Screening films with (001) faces for a target electron affinity

The electron affinity of 9 films with (001) faces is calculated one by one with PBE (GPAW) until one reaches 6.463 eV within 0.200 eV.

Candidates with their band gap, as calculated before:

| candidate | crystal structure | film | band gap (eV) |
|---|---|---|---|
| TiSi2O6(001) | C2/c | 5.0 Å | 0.575 |
| LuNbO4(001) | P2_1 | 16.0 Å | 2.532 |
| Ge5Se2O8(001) | – | 9 Å, Se at the surface | 1.204 |
| Mg2TeS(001) | – | 12 Å, S at the surface | 1.109 |
| Na2SO4(001) | Fddd | 9.4 Å | 4.676 |
| SnO2(001) | Pa-3 | 7.8 Å | 0.684 |
| MgTi2O5(001) | Cmcm | 10.1 Å | 2.218 |
| ZnSn2O5(001) | Cmcm | 10.4 Å | 0.720 |
| Si3Ge(001) | Cmcm | 3.9 Å, H-capped | 2.139 |

Among films with (001) faces, those with a larger band gap have mostly had a smaller electron affinity in earlier results, so the search uses band gap as a guide. ZnSn2O5(001) first. Result 5.860 eV. This is too low, so the next candidate has a smaller band gap: TiSi2O6(001), with 0.575 eV. It gives 6.683 eV. Above target, so larger band gap next: SnO2(001), band gap 0.684 eV, gives 6.541 eV. This is the crystal sought. Search closed.